I looked for the biaxial strain in the (110) plane that brings the strain normal to the plane of ZnGeP2 (I-42d) to 0.544 %, within 0.060 %, using HSEsol+SOC in the unnamed code. Keep in mind that runs are only possible at -1, -0.5, +0.5 and +1 %, so the answer has to be one of those settings.

First run: -0.5 %, giving 0.284 %. The current value is too low, and a crystal that is stretched in a plane usually gets thinner across it. That makes -1 % the sensible next step. It gave 0.582 %. That sits within the tolerance of the target, so no further runs are needed. Total: two runs.